## Target density for Si9Ge5 (R3m): search over biaxial strain in the (10-10) plane

This search targets a density of 3.446 g/cm³, within 0.005 g/cm³, for Si9Ge5 (R3m), varying the biaxial strain in the (10-10) plane. All runs use Tersoff in LAMMPS. Calculations are available only at the following settings: -1, -0.5, 0, +0.5 and +1 %.

The search starts at +0.5 %, with a result of 3.469 g/cm³.

It is known that stretching a crystal usually lowers its density. As the value was too high, the search moved to +1 %, and the result was 3.445 g/cm³. The deviation from the target is within the tolerance. The search therefore ends.